A search over pressure for the wanted volume per atom of NaBr (rock salt)

Which pressure brings the volume per atom of NaBr (rock salt) to 23.19 Å³? We accept anything within 0.20 Å³. To find out, we run PBE+D4 in CP2K. Nothing between the listed points is computed. The available settings are 0, 2, 4 and 6 GPa.

At 0 GPa, the first run gives 26.41 Å³. Right now we are too high. From physics, pressure lowers the volume per atom. So the next run should use 2 GPa. That run gives 24.45 Å³. Use the last two points for a linear estimate. That gives about 3.3 GPa. The available setting nearest to it is 4 GPa, with 23.07 Å³. That result falls inside the tolerance. The search ends here, with three runs in total.